### Finding the biaxial strain in the (0001) plane that gives TaWSe2S2 (P-6m2) a chosen density

Problem: find the biaxial strain in the (0001) plane for which the calculated density of TaWSe2S2 (P-6m2) lies within 0.03 g/cm³ of 8.22 g/cm³. Method: PBE+D3(BJ), in VASP. Only the following settings are available for runs: -1.5, 0, +1.5 and +3 %.

The first run, at 0 %, gives 8.43 g/cm³.

Because stretching a crystal usually lowers its density, a result that is too high points toward +1.5 %. Running at +1.5 %, we obtain 8.21 g/cm³. We have reached the target of 8.22 g/cm³ within the tolerance, which ends the search.